Searching crystals of space group P-1 for a given density

This search looks for a crystal with a density of 12.0 g/cm³, within 0.4 g/cm³, among 13 crystals of space group P-1. The density is calculated with PBEsol in the unnamed plane-wave code, one candidate at a time. The table below gives the known mean atomic mass of each candidate.

```
candidate  mean atomic mass (u)
Nb                         92.9
Tl                        204.4
Se                         79.0
ScAl3N4                    22.7
Rb                         85.5
Al                         27.0
Sb                        121.8
Al2Ru                      51.7
Sn                        118.7
Ru                        101.1
YAl3N4                     28.2
In2Se3                     93.3
CuWO4                      51.9
```

For crystals of space group P-1, earlier results show a trend. Where the mean atomic mass is higher, the density is mostly higher. The choice of candidates follows this trend.

The first calculation is for Rb. The density is 1.5 g/cm³. This result is too low. The next candidate therefore has a higher mean atomic mass. It is Tl, with a mean atomic mass of 204.4 u. Its result is 11.8 g/cm³. This crystal is the one that was looked for. The search ends here.